At which biaxial strain in the (0001) plane does the in-plane stress of MoSe2 (R3m) come to −1.67 GPa, within 0.30 GPa? Calculations with PBE+D3(BJ) in VASP 6.6.1 answer this. Runs are possible at -1.5, -0.75, +0.75 and +1.5 % only.

Starting at +0.75 %, the calculation gives 1.59 GPa. So far the result is too high, and more stretching needs more tensile stress. The next run therefore uses −0.75 % and yields −1.68 GPa. With this result inside the tolerance, the search concludes after two runs.